The task was to find a crystal with an ionisation energy of 7.223 eV, within 0.070 eV, among 11 films that contain indium. Calculations used PW91 in SIESTA 5.4.2, one crystal after another. Before these calculations, the structures were relaxed with PBEsol.

Earlier work had computed the band gap for all candidates. The values follow.

```
candidate	crystal structure	film	band gap (eV)
InAs(110)	zinc blende	12.9 Å	0.675
In2Si2O7(110)	C2/m	5.2 Å	2.063
AlIn2N3(100)	Cmc2_1	5.1 Å	0.444
Al2GaIn2As5(010)	Cm	6.2 Å	0.407
In2SbP(11-20)	P3m1	8.7 Å	1.213
GaInN2(010)	Cm	8.4 Å	0.860
Ga2In2As3P(010)	Cm	8.2 Å	1.223
GaIn2SbAs2(11-20)	P3m1	6.5 Å	0.343
Al5In2N7(110)	–	11 Å, In at the surface	0.533
In2O3(100)	C2/m	17.4 Å	0.779
AlInSe3(11-20)	R3c	10.0 Å	0.877
```

For films that contain indium, earlier data linked band gap and ionisation energy. A larger band gap mostly came with a higher ionisation energy. That guided which candidate we tried.

A first calculation on Ga2In2As3P(010) gave an ionisation energy of 5.012 eV. This was too low. We picked In2Si2O7(110), with a larger band gap of 2.063 eV. The result was 7.244 eV. This was the crystal we were looking for. The search stopped.